**Selecting one of the crystals of space group P-3m1 by its density**

I am looking for a crystal among 11 crystals of space group P-3m1 whose density is 8.7 g/cm³, give or take 0.2 g/cm³. Each candidate is calculated separately with rSCAN in GPAW 26.7.0.

The table below gives the known mean atomic mass of each candidate.

<table>
<tr><th>candidate</th><th>mean atomic mass (u)</th></tr>
<tr><td>Si2Ge</td><td>43</td></tr>
<tr><td>SrAg2Se2</td><td>92</td></tr>
<tr><td>Al2Ni</td><td>38</td></tr>
<tr><td>Na2PdC2</td><td>35</td></tr>
<tr><td>GaInCu2O4</td><td>47</td></tr>
<tr><td>LuYN2</td><td>73</td></tr>
<tr><td>VMoN2</td><td>44</td></tr>
<tr><td>ScGaCu2O4</td><td>38</td></tr>
<tr><td>AlMoN2</td><td>38</td></tr>
<tr><td>Lu2SeO2</td><td>92</td></tr>
<tr><td>AlGaCu2O4</td><td>36</td></tr>
</table>

Among crystals of space group P-3m1, a higher mean atomic mass has mostly gone with a higher density in earlier results, so I chose the next candidate on that basis.

1. The first calculation, for GaInCu2O4, gives a density of 6.3 g/cm³.
2. That is too low, so the next candidate should have a higher mean atomic mass. I chose LuYN2, whose mean atomic mass is 73 u. It gives 8.7 g/cm³.

This crystal meets the criterion, so I stopped after two runs.